Target work function among films with (101) faces

Target: a work function of 3.47 eV ± 0.06 eV, sought among 9 films with (101) faces. Each candidate is a separate PBE calculation in the unnamed plane-wave code. Previous calculations supply the mean nearest-neighbour distance of each candidate, shown in the table that follows.

```
candidate       crystal structure                    film  mean nearest-neighbour distance (Å)
FeNi(101)                  P4/mmm                  12.3 Å                                 2.49
Na2Zn(101)                 I4/mcm                   9.0 Å                                 2.91
MgZnPd2(101)                    –  9 Å, Mg at the surface                                 2.63
LaMn2Si2(101)              I4/mmm                  11.3 Å                                 2.50
CrSb2(101)                 I4/mcm                   6.5 Å                                 2.75
Ba2YCu3O6(101)             P4/mmm                   3.7 Å                                 2.02
Cu3SeO2(101)                    –  8 Å, Se at the surface                                 1.99
Sr2Cu6P5(101)              I4/mmm                   8.1 Å                                 2.44
NaBi(101)                  P4/mmm                  11.3 Å                                 3.29
```

The choice was guided by earlier results for films with (101) faces: where the mean nearest-neighbour distance is larger, the work function is mostly smaller. The first candidate is CrSb2(101), with a work function of 4.47 eV. Too high. Moving to a larger mean nearest-neighbour distance, the search takes NaBi(101), at 3.29 Å, which returns 3.48 eV. The search ends with this crystal, whose result is within the tolerance.